Finding the right share of Os replaced by Fe for the onset of strong absorption of In3Os (P4_2/mnm)

You wanted to know what share of Os replaced by Fe brings the onset of strong absorption of In3Os (P4_2/mnm) to 0.72 eV, give or take 0.02 eV. I ran PBEsol calculations in VASP 6.6.1 to find out. I should mention that I'm limited to 0, 25, 50 and 100 %, and runs at any other setting aren't possible.

The first run, at 0 %, gave 0.98 eV. The first run used a setting at one end of the range, and its result was too high. That leaves only the settings on one side, so I tried 25 % next, which gave 0.85 eV. Drawing a straight line through the last two results gives about 50 % for the target. The closest setting I could use was 50 %, and there the result was 0.72 eV. That falls within the tolerance, so no further runs were needed.